# Finding a crystal with a set change in volume per atom among lead-doped crystals

Which of 13 lead-doped crystals reaches a change in volume per atom of 3.50 %? A deviation of up to 0.20 % is accepted. The candidates are calculated one after the other, using MACE-MPA-0 in MACE.

Known values of the distance to the site's neighbours from earlier calculations are listed for all candidates.

```
candidate  crystal structure                      defect  mean distance to neighbours (Å)
WMoSi3Ge                P4mm  Pb-doped, cell of 24 atoms                           2.8178
InAgS2                 I-42d  Pb-doped, cell of 32 atoms                           2.8548
ZrCoSb          half-Heusler  Pb-doped, cell of 24 atoms                           2.6990
Al3In2Sb5                R3m  Pb-doped, cell of 30 atoms                           2.9311
ScTaO4                  P2/c  Pb-doped, cell of 24 atoms                           2.3101
Ga3AlAs4                  Cm  Pb-doped, cell of 32 atoms                           2.6984
ScZnInO4                 R3m  Pb-doped, cell of 28 atoms                           2.2663
LiNbO3                   R-3  Pb-doped, cell of 40 atoms                           2.4822
Cu3Sn2Bi               P-3m1  Pb-doped, cell of 36 atoms                           2.8136
AlIn4Sb5                  Cm  Pb-doped, cell of 30 atoms                           2.9833
InCuO2                  R-3m  Pb-doped, cell of 28 atoms                           2.4696
Al4CuRu                 R-3m  Pb-doped, cell of 24 atoms                           2.6993
Ga2InP3                I-4m2  Pb-doped, cell of 30 atoms                           2.6896
```

The choice of candidates relies on earlier results for lead-doped crystals. There, the change in volume per atom mostly falls as the distance to the site's neighbours rises. Those with a larger distance to the site's neighbours mostly have a smaller change in volume per atom.

Pb-doped Al3In2Sb5 is calculated first. It gives 0.82 %. Since the value is too low, Pb-doped Ga2InP3 follows. Its distance to the site's neighbours of 2.6896 Å is smaller. The calculation gives 1.01 %. The value lies below the target. So the next candidate should have a smaller distance to the site's neighbours. Pb-doped ScTaO4 is chosen, at 2.3101 Å. Its result is 4.09 %. The last result is too high. A crystal with a larger distance to the site's neighbours is next. This is Pb-doped InCuO2, with a distance to the site's neighbours of 2.4696 Å. It gives 3.47 %. Its value meets the target of 3.50 % within the tolerance. The search stops with this crystal.